# Adjusting the biaxial strain in the (001) plane to bring KCu4S3 (P4/mmm) to a target density

Aim: find the biaxial strain in the (001) plane at which KCu4S3 (P4/mmm) has a density of 4.84 g/cm³ (tolerance 0.01 g/cm³). Method: PBEsol, run in the unnamed code. We are restricted to -2, -1, 0, +1 and +2 %. Any other setting cannot be run.

Run 1, at +1 %, gives 4.80 g/cm³. The result is too low, and stretching a crystal usually lowers its density. Moved to -1 % accordingly, which gives 4.88 g/cm³. The last two runs, joined by a straight line, meet the target at roughly 0.0 %. Using 0 %, the nearest available, gives 4.84 g/cm³. That meets the target of 4.84 g/cm³ within tolerance. No further runs needed.